**Finding the share of C replaced by B at which K2PtC2 (P-3m1) reaches a target lattice parameter c**

The lattice parameter c of K2PtC2 (P-3m1) depends on the share of C replaced by B. Using r2SCAN in VASP, we search for the setting that brings it to 5.260 Å, within 0.003 Å. Only the settings 0, 8.33, 16.67 and 25 % can be used in the calculations.

The run at 16.67 % serves as a starting point and gives 5.239 Å. The value is below the target, and one run alone does not indicate the direction of change. A second run at 0 % gives 5.198 Å. The last two runs suggest, by a linear estimate, a setting of about 25.2 %. The closest one available is 25 %, and it yields 5.259 Å. The result falls within the tolerance, and the search stops after three runs.